For Al2Cu9Ru (P-3m1), the question is which pressure brings the volume per atom to 11.91 Å³, within 0.04 Å³. Runs with SevenNet-0 in SevenNet settle it. Calculations are available only at the following settings: 0, 2.5, 5, 7.5 and 10 GPa.

The search starts at 0 GPa, where the calculation gives 12.54 Å³. The value so far is too high. Since pressure lowers the volume per atom, the next setting lies on the side that corrects this, and it is 5 GPa. It gives 12.09 Å³.

The last two runs, joined by a straight line, point to roughly 7.0 GPa. At 7.5 GPa, the nearest available setting, the result is 11.89 Å³. This lies within the tolerance of the target, so the search ends after three runs.